Search over 12 crystals of four elements for a volume per atom of 20.7 Å³, within 0.7 Å³. One MACE-MPA-0+D3(BJ) calculation per candidate, run in MACE 0.3.16.

The mean atomic mass is already known for every candidate:

| candidate | structure | mean atomic mass (u) |
|---|---|---|
| Ca2SnPbO6 | Fm-3m | 50 |
| La2C2SO | Cm | 58 |
| K2NbBiO6 | Fm-3m | 48 |
| BiSb3Te4Se2 | R3m | 124 |
| Al4TeSe2S | P3m1 | 53 |
| Zr2HfSnO8 | C222 | 51 |
| In2CdSe2S2 | C2 | 81 |
| ZrGeSn2O8 | I-4 | 44 |
| ZrHf2SnO8 | I-42m | 58 |
| Li2TaPO6 | R3 | 32 |
| Sc2SiSnO7 | Cm | 32 |
| ZrHfBr2Cl6 | P1 | 64 |

In earlier results for crystals of four elements, mean atomic mass and volume per atom mostly rise together: a higher mean atomic mass goes with a larger volume per atom. The next candidate is chosen on that basis. K2NbBiO6 is calculated first and gives 14.1 Å³. Too low, so a crystal with a higher mean atomic mass is next: La2C2SO (mean atomic mass 58 u). It gives 20.4 Å³. The result is close enough to 20.7 Å³, and the search ends with this crystal.